I want to find which of the 13 crystals that contain lead reaches a mean nearest-neighbour distance of 2.108 Å, within 0.040 Å. To answer this I calculate one candidate at a time with PBE in VASP.

I start from the mean atomic mass, which is available for all candidates:

| candidate | mean atomic mass (u) |
|---|---|
| YPb2BiO6 (P4/mmm) | 80.8 |
| SrZnPdPb2 (I-4m2) | 134.8 |
| Si6PbC (R3m) | 48.5 |
| Pb2SeS (Pmmm) | 131.4 |
| Si5PbN8 (Pm) | 32.8 |
| Si2Ge3Pb (P3m1) | 80.2 |
| Pb5Te3SeS (I4mm) | 153.0 |
| Ag2GePbS4 (C2/m) | 78.0 |
| ZnPbO2 (P3_121) | 76.1 |
| VSnPbC (P3m1) | 97.2 |
| VPbO3 (cubic perovskite) | 61.2 |
| BaAl4PbTe8 (P422) | 105.2 |
| Mg2PbN2 (P-3m1) | 56.8 |

My choice follows a trend from earlier results for crystals that contain lead: a higher mean atomic mass mostly means a larger mean nearest-neighbour distance.

The first candidate is Si5PbN8, with a mean nearest-neighbour distance of 1.772 Å.

That is too low, so the next candidate should have a higher mean atomic mass. I chose VPbO3, whose mean atomic mass is 61.2 u. It gives 2.112 Å.

That is within tolerance of the target, so this is the crystal the search was for.